# Screening crystals of space group Immm by density

We searched 12 crystals of space group Immm for a density of 7.02 g/cm³ within 0.20 g/cm³, running PBEsol in VASP on one candidate at a time.

Each candidate's mean atomic mass, known beforehand, is listed here.

```
candidate   mean atomic mass (u)
AgW3                      164.85
Sc2Ga2InN5                 41.42
TiNbB4                     30.67
Hf3AlN2                    98.41
Zr2VN3                     45.90
HfIn2N3                    75.03
Zr2TiO6                    36.26
InSb                      118.29
TiW3Si8                    68.67
HfNbB4                     52.44
ZrNbB4                     37.90
Nb4MoN5                    53.76
```

Earlier results for crystals of space group Immm showed that those with a higher mean atomic mass mostly had a higher density, and this guided the choice.

1. We started with Zr2TiO6, which gave 5.85 g/cm³.
2. To bring the value up, we picked HfNbB4, with a higher mean atomic mass of 52.44 u, and obtained 9.27 g/cm³.
3. A linear estimate from the last two results gave a mean atomic mass of about 41.80 u. The closest remaining candidate was Sc2Ga2InN5 (41.42 u), which gave 6.32 g/cm³.
4. The linear estimate pointed to a mean atomic mass of about 44.03 u. Among the remaining candidates, Zr2VN3 was nearest with 45.90 u, and it gave 7.01 g/cm³.

It met the target of 7.02 g/cm³, so no further crystals were examined.